This search looks for the biaxial strain in the (001) plane at which the density of MgZnTe2 (P-4m2) equals 4.74 g/cm³, to within 0.01 g/cm³. All runs are done with MACE-MPA-0+D3(BJ) in MACE. Only -4.5, -3, -1.5 and 0 % are possible as settings for the runs.

The search starts at 0 %. The result is 4.63 g/cm³. The current result is too low, and stretching a crystal usually lowers its density. The search therefore continues with -1.5 %, which gives 4.68 g/cm³.

A linear estimate from the last two runs points to about -3.3 %. The closest setting on offer is -3 %. It gives 4.74 g/cm³. This is within the tolerance. The search is complete.